There are 10 crystals that contain aluminium to choose from. We want a band gap of 2.32 eV, with a tolerance of 0.10 eV. FLEUR computes one candidate at a time with PBE. The crystal structures were relaxed beforehand with PBEsol.

We already know the mean atomic mass of every candidate. The table lists these values.

```
candidate,mean atomic mass (u)
TaAl10Re (P312),53.1
Al2GaAsN2 (P3m1),37.8
AlTlAsP (Pmm2),84.3
Cs2LiAlH6 (Fm-3m),30.6
Al2GaN3 (I4/mmm),27.6
AlW2N (P6_3/mmc),102.2
AlN (zinc blende),20.5
AlFePdRh (Pmmm),73.0
AlCo3C (Pm-3m),43.2
InAlN2 (R-3m),42.5
```

Earlier results for crystals that contain aluminium show a pattern. Those with a higher mean atomic mass mostly have a smaller band gap. This guides the choice.

The search begins with AlCo3C. It gives 0.00 eV.

This is too low. So a crystal with a lower mean atomic mass comes next. That is AlN, with a mean atomic mass of 20.5 u. It gives 3.31 eV.

A straight line through the last two results puts the target at a mean atomic mass of about 27.3 u. Among those left, Al2GaN3 comes nearest, at 27.6 u. It gives 2.61 eV.

Draw a straight line through the last two points. It meets the target near a mean atomic mass of 30.5 u. Cs2LiAlH6 is closest, at 30.6 u, and yields 2.29 eV.

This crystal fits. The search is complete after four runs.